Target: a volume per atom of 12.153 Å³ for MgZnO2 (Pmn2_1), tolerance 0.006 Å³. Variable: strain along [001] under uniaxial stress. Calculations: PBE in the unnamed code. The accessible settings are limited to -2.4, -1.6, -0.8 and 0 %.

At -1.6 %, the first result is 12.187 Å³. The current value is too high. Since stretching a crystal usually gives it more volume, the next run uses -2.4 %. It gives 12.150 Å³. The target of 12.153 Å³ is met within tolerance, and the search stops here. For reference, interpolating between runs gives about -2.335 % for exactly 12.153 Å³.